## Finding the pressure at which Ga3Sb2P (P3m1) has the desired mean nearest-neighbour distance

The aim is to find the pressure at which the mean nearest-neighbour distance of Ga3Sb2P (P3m1) comes to 2.490 Å, within 0.003 Å. Calculations with PBE in Quantum ESPRESSO 7.5 are used for this. Runs may be made at 0, 1.5, 3 and 4.5 GPa. No other settings are possible.

The search begins at 0 GPa, with a result of 2.543 Å. The value obtained is too high. Physically, pressure usually brings the atoms closer together. The search accordingly proceeds to 1.5 GPa, with a result of 2.523 Å. A linear estimate through the two latest runs gives about 4.0 GPa. The run at the nearest setting, 4.5 GPa, yields 2.489 Å. This is within the tolerance, and the search ends here.